Target minimum optical phonon frequency among crystals of three elements

Task: find which of 9 crystals of three elements has a minimum optical phonon frequency of 19.42 cm⁻¹, within 3.00 cm⁻¹. The minimum optical phonon frequency is calculated for one candidate at a time with PBE in Quantum ESPRESSO.

Earlier calculations give the volume per atom of each candidate:

```
candidate	structure	volume per atom (Å³)
BaTaO3	cubic perovskite	14.04
Zn3Te2Se	Imm2	27.41
BiVO4	I4_1/amd	14.76
ZrHfO4	I-4m2	14.45
Mg4Se3S	Pm-3m	20.15
Ba2TeO	R-3m	31.45
Sc2CdO4	spinel	13.32
KMgCl3	cubic perovskite	25.25
Mg3ZnO4	P-43m	12.24
```

For crystals of three elements, the minimum optical phonon frequency is mostly lower where the volume per atom is larger, according to earlier results. The next candidate is chosen on this basis.

1. Starting with BiVO4, the result is 64.55 cm⁻¹.
2. Since the value is too high, the next candidate is Mg4Se3S, whose volume per atom is larger (20.15 Å³). Result: 80.35 cm⁻¹.
3. Mg4Se3S runs against the heuristic: its result lies further from the target. Other factors than volume per atom matter, so the search continues. To lower the result, Zn3Te2Se is tried, with a larger volume per atom of 27.41 Å³. It gives 53.70 cm⁻¹.
4. To lower the result, Ba2TeO is tried, with a larger volume per atom of 31.45 Å³. It gives 17.38 cm⁻¹.

This crystal is the match, found after four runs.